A search among crystals of two elements for a given density

The task is to identify, among 14 crystals of two elements, one with a density of 11.092 g/cm³ within 0.400 g/cm³. Calculations with PET-OMAD-S in UPET 0.3.1 are carried out for one candidate at a time. The search can draw on the mean atomic mass, which is known for each candidate and listed below.

<table>
<tr><th>candidate</th><th>mean atomic mass (u)</th></tr>
<tr><td>CO2 (I-42d)</td><td>14.67</td></tr>
<tr><td>MgAg2 (P6_3/mmc)</td><td>80.02</td></tr>
<tr><td>TaCr2 (P6_3/mmc)</td><td>94.98</td></tr>
<tr><td>ZrS2 (Fd-3m)</td><td>51.78</td></tr>
<tr><td>MgSe (NiAs type)</td><td>51.64</td></tr>
<tr><td>TaNb3 (Fm-3m)</td><td>114.92</td></tr>
<tr><td>IrPb (CsCl type)</td><td>199.71</td></tr>
<tr><td>NbTe2 (CdI2 type)</td><td>116.04</td></tr>
<tr><td>CdAs2 (I4_122)</td><td>87.42</td></tr>
<tr><td>HfCu (Cm)</td><td>121.02</td></tr>
<tr><td>HfB (Cmcm)</td><td>94.65</td></tr>
<tr><td>CaTe (P6_3/mmc)</td><td>83.84</td></tr>
<tr><td>Mg3Cd (P6_3/mmc)</td><td>46.33</td></tr>
<tr><td>TaSi2 (P6_422)</td><td>79.04</td></tr>
</table>

Among crystals of two elements, earlier results indicate that a higher mean atomic mass mostly goes with a higher density. The selection of candidates is guided accordingly.

1. The first candidate is CdAs2, whose density comes out as 5.858 g/cm³.
2. Because the result is too low, a candidate with a higher mean atomic mass followed, namely HfCu with 121.02 u. The calculated value is 12.239 g/cm³.
3. A linear estimate from the last two results suggests a mean atomic mass of roughly 114.98 u. The closest remaining candidate is TaNb3, with 114.92 u, whose calculation yielded 10.852 g/cm³.

The result matches the target of 11.092 g/cm³, so this is the crystal that was looked for.